Which of 10 films with (100) faces has an ionisation energy of 5.255 eV, within 0.050 eV? We answer this by calculating the ionisation energy of one candidate after another with PBEsol in VASP. The following table lists the band gap of the candidates, taken from earlier calculations.

| candidate | crystal structure | film | band gap (eV) |
|---|---|---|---|
| AlGa4P5(100) | I-4m2 | 3.9 Å | 1.848 |
| ZnCd2SeS2(100) | Imm2 | 8.1 Å | 1.746 |
| Ag5Br2Cl3(100) | Immm | 3.9 Å | 2.277 |
| AlGa3O6(100) | – | 12 Å, Al at the surface | 2.547 |
| BaCO3(100) | C2/m | 13.5 Å | 3.910 |
| Zn5TeSeS3(100) | Imm2 | 3.9 Å | 1.782 |
| BaSrTiSnO6(100) | I-4 | 11.3 Å | 2.501 |
| AlInAsP(100) | Pmn2_1 | 4.1 Å | 1.790 |
| Al2Ga3As5(100) | I-4m2 | 4.0 Å | 1.610 |
| Si3Ge2Sn(100) | Imm2 | 4.0 Å, H-capped | 1.454 |

Earlier results for films with (100) faces show that those with a larger band gap mostly have a higher ionisation energy. This guides the choice of candidates. BaSrTiSnO6(100) is calculated first and gives an ionisation energy of 6.113 eV. Since the result exceeds the target, the next candidate has a smaller band gap. This is Si3Ge2Sn(100) (1.454 eV), which gives 4.742 eV. From the last two results, a linear estimate suggests a band gap of about 1.846 eV. Among the remaining crystals, AlGa4P5(100) (1.848 eV) is closest, and its value is 5.676 eV. A straight line through the last two results puts the target at a band gap of about 1.670 eV. Of the remaining candidates, Al2Ga3As5(100) comes nearest (1.610 eV), and it gives 5.413 eV. No untried candidate has a band gap in the interval from 1.454 eV to 1.610 eV, which is where the results and the search rule locate the wanted crystal. The search therefore stops here. The nearest result was that of Al2Ga3As5(100), 5.413 eV.